# Target density of HfSnO4 (P2_1/m) and the corresponding biaxial strain in the (010) plane

For HfSnO4 (P2_1/m), the biaxial strain in the (010) plane that brings the density to 8.449 g/cm³ within 0.010 g/cm³ was sought through calculations with PET-OMat-S in UPET. Runs are restricted to the settings -1, -0.5, 0, +0.5 and +1 %.

At 0 %, the first calculation yielded 8.351 g/cm³.

Because stretching a crystal usually lowers its density, a value that is too low indicates on which side the next setting should lie. Accordingly, -1 % was tried, with a result of 8.454 g/cm³. The value agrees with the target of 8.449 g/cm³ within the tolerance, and the search was therefore stopped after two runs.